# Control of volume per atom in Pt6WMo2 (C2/m) by strain along [001] under uniaxial stress

Problem: determine the strain along [001] under uniaxial stress that gives Pt6WMo2 (C2/m) a volume per atom of 14.798 Å³ ± 0.008 Å³. Method: PBEsol, as run in SIESTA 5.4.2. Runs can be carried out at -2.4, -1.6, -0.8 and 0 %, and at no other setting.

The search starts at 0 %. The result there is 14.915 Å³.

The value so far is too high. Since stretching a crystal usually gives it more volume, the next setting is −1.6 %, which gives 14.803 Å³.

This meets the target of 14.798 Å³ within the tolerance. The search is complete.